For MgAl2O4 (spinel), the share of Al replaced by Ga was sought at which the band gap equalled 7.383 eV to within 0.100 eV. All runs used G0W0@r2SCAN in VASP. All calculations used structures previously relaxed at the r2SCAN level. Runs were possible only at 0, 25, 50, 75 and 100 %.

Run one was done at 75 % and gave 6.099 eV. The first value was below the target. A probe at 50 % was made next and yielded 6.700 eV. The last two runs, joined by a straight line, indicated about 22 %. At 25 %, the closest available, the result was 7.408 eV. The result met the target of 7.383 eV within the tolerance, so no further runs were made.